### Screening crystals of two elements for a wanted density

This search covers 14 crystals of two elements and looks for a density of 7.0 g/cm³ within 0.3 g/cm³, using SevenNet-0 as implemented in SevenNet for one candidate after another. We have the mean atomic mass for all candidates in hand. Here it is.

```
candidate             mean atomic mass (u)
Ti8C5 (R-3m)                         34.08
MnNi (R-3m)                          56.82
BaO2 (I4/mmm)                        56.44
Co2Pb3 (P-4c2)                      147.89
Si3Ge (Cm)                           39.22
Co9Cu5 (Amm2)                        60.58
Nb7Ni6 (R-3m)                        77.12
LuNi5 (P6/mmm)                       78.07
LaAs (P6_3/mmc)                     106.92
In2Au (antifluorite)                142.20
TiO2 (P4_2/nmc)                      26.62
ZnSe (wurtzite)                      72.18
VBe12 (I4/mmm)                       12.24
La3In (Cu3Au type)                  132.89
```

Earlier results tell us that for crystals of two elements, the density is mostly higher when the mean atomic mass is higher. That guides the choice here. The first candidate is ZnSe. Its density comes out as 5.1 g/cm³. The result is below the target. We move to a higher mean atomic mass and pick LaAs (106.92 u), which gives 4.9 g/cm³. The result for LaAs moved away from the target, against the rule of thumb, so the mean atomic mass is not all that counts. We carry on with the search. Since we fell short, we look for a higher mean atomic mass. In2Au, at 142.20 u, gives 9.5 g/cm³. A straight line through the last two results puts the target at a mean atomic mass of about 123.03 u. Of the candidates left, La3In comes nearest (132.89 u), and it gives 6.8 g/cm³. The result lies within the tolerance, so this crystal is the one we wanted.